**Share of Al replaced by In and the formation energy of YAl3N4 (Cmmm)**

Calculations with PBE in the unnamed code were run to find the share of Al replaced by In that brings the formation energy of YAl3N4 (Cmmm) to −0.58 eV/atom, within 0.05 eV/atom. Runs are restricted to 0, 33.3, 66.7 and 100 %, and no intermediate settings can be computed.

Starting at 100 %, the calculation yields −0.17 eV/atom.

A value that is too high, from a first run at an extreme setting, leaves settings on one side only. Next in line was 66.7 %, which gave −0.44 eV/atom.

Right direction, not far enough. Going further, to 33.3 %, gives −0.58 eV/atom.

With this, the search is complete after three runs.

Below, the runs appear in the sequence in which they were carried out.

```
share replaced (%)	formation energy (eV/atom)
100	-0.17
66.7	-0.44
33.3	-0.58
```